Which of the elemental crystals has the target elastic constant C12?

Which of 9 elemental crystals has an elastic constant C12 of 17 GPa, within 3 GPa? We calculate the elastic constant C12 one candidate at a time with AM05 in VASP. Below is the volume per atom of each candidate, as found in earlier calculations.

| candidate | structure | volume per atom (Å³) |
|---|---|---|
| Sb | Pm-3m | 28.720 |
| Al | fcc | 16.081 |
| Ga | fcc | 17.558 |
| Ti | P6/mmm | 16.422 |
| In | bcc | 25.813 |
| Ag | fcc | 16.641 |
| K | fcc | 74.201 |
| Ca | fcc | 41.294 |
| Co | hcp | 10.294 |

Past results for elemental crystals point the way: a larger volume per atom has mostly come with a lower elastic constant C12, and the choice follows from that.

The search begins with Al. Its elastic constant C12 is 66 GPa.

The value lies above the target, and Sb, whose volume per atom of 28.720 Å³ is larger, is tried next. The result is 17 GPa.

With that, the crystal we were after is found, after two runs.